### Tuning the mean nearest-neighbour distance of Si3Ge3N8 (P-6) through the strain along [1-100] under uniaxial stress

The aim of this part of the work was to locate the strain along [1-100] under uniaxial stress for which the mean nearest-neighbour distance of Si3Ge3N8 (P-6) equals 1.7709 Å within a tolerance of 0.0005 Å. The calculations were carried out with PET-OMat-S in UPET. Since runs are possible only at -1.5, 0, +1.5 and +3 %, the answer is restricted to these values.

We began at +3 %, where the calculation yields 1.7818 Å. It is known that stretching a crystal usually moves its atoms apart. As the current result was too high, this pointed to 0 % as the next setting, and the run there gave 1.7749 Å.

A straight line through the last two results reaches the target at about -1.7 %. The nearest available setting is -1.5 %, which gives 1.7711 Å. This value lies within the tolerance, so the search was complete after three runs.